The aim is to find the thickness of a film with (001) faces that brings the mean nearest-neighbour distance of V2B3 (Cmcm) to 1.9247 Å, with a tolerance of 0.0006 Å. Runs were done with PET-OMat-S in UPET 0.3.1. The available settings are limited to 6, 7.5, 8.9 and 10.4 Å.

Starting at 8.9 Å, the result is 1.9283 Å.

The value is above the target. Since a single run does not show which way to go, a second one was made at 6 Å, giving 1.9193 Å.

The results at 6 Å and 8.9 Å bracket the target. A run at 7.5 Å, between the two, yields 1.9249 Å.

With this, the tolerance is satisfied and the search was stopped.

All runs described above are listed below in the order in which they were carried out.

| thickness (Å) | mean nearest-neighbour distance (Å) |
|---|---|
| 8.9 | 1.9283 |
| 6 | 1.9193 |
| 7.5 | 1.9249 |